Which of 12 crystals of space group Cm has a minimum direct gap of 3.624 eV, within 0.100 eV? The minimum direct gap is calculated for one candidate at a time with LDA in CP2K. Previous calculations have determined the mean nearest-neighbour distance of each candidate. These values are collected in the table below.

| candidate | mean nearest-neighbour distance (Å) |
|---|---|
| Cd5HgTe6 | 2.7934 |
| Al5GaP4N2 | 2.0786 |
| Hg4Pb4SeS7 | 2.5908 |
| ScAl4GaN6 | 1.8901 |
| Y2ScInN4 | 2.2771 |
| Zn2GaIn3O8 | 1.9896 |
| CdSnO3 | 2.0619 |
| Mg3GeO4 | 1.9902 |
| Cd4Pb4SeS7 | 2.5934 |
| ScAlGaN3 | 1.9169 |
| Ge2Sb4Te7Se | 2.9112 |
| MgSnO2 | 2.0433 |

In earlier results for crystals of space group Cm, the minimum direct gap mostly falls as the mean nearest-neighbour distance rises, so that a larger mean nearest-neighbour distance goes with a smaller minimum direct gap. The candidates are chosen accordingly. For the first candidate, Mg3GeO4, the calculation gives 2.565 eV. Because the value is too low, the search turns to ScAl4GaN6, which has a smaller mean nearest-neighbour distance (1.8901 Å). The calculation gives 3.658 eV. That meets the target of 3.624 eV within the tolerance, and the search stops after two runs.